The task is to find the biaxial strain in the (0001) plane at which K5AgSe3 (P-62m) has a maximum zone-centre phonon frequency without LO shift of 179 cm⁻¹, to within 1 cm⁻¹. Calculations with PBEsol, performed in VASP, provide the answer. Runs are available at -1.5, -0.75, 0, +0.75 and +1.5 % and at no other settings.

We begin at 0 % and obtain 173 cm⁻¹. This is too low. Since a single run does not show in which direction to proceed, a second run is made at +1.5 %. It gives 165 cm⁻¹. Since the previous step led away from the target, the next calculation is made at −0.75 %, with the result 179 cm⁻¹. This agrees with the target of 179 cm⁻¹ within the tolerance, which concludes the search after three runs.

The runs described in this section are listed below in chronological order.

| strain (%) | max. phonon at Γ, no LO shift (cm⁻¹) |
|---|---|
| 0 | 173 |
| 1.5 | 165 |
| −0.75 | 179 |